At which biaxial strain in the (100) plane does the strain normal to the plane of Sr2HfRuO6 (C2/m) reach 0.7 %, within 0.1 %? We answer this with MACE-MPA-0 calculations in MACE 0.3.16. Only the settings -1, -0.5, +0.5 and +1 % are available for runs.

The first run, at +1 %, gives -0.7 %. The value is too low. Since a crystal that is stretched in a plane usually gets thinner across it, the next setting to try is +0.5 %, which gives -0.4 %. From the last two runs, a linear estimate puts the target at about -1.33 %. At -1 %, the nearest available setting, the result is 0.7 %. This meets the target within the tolerance, and the search ends.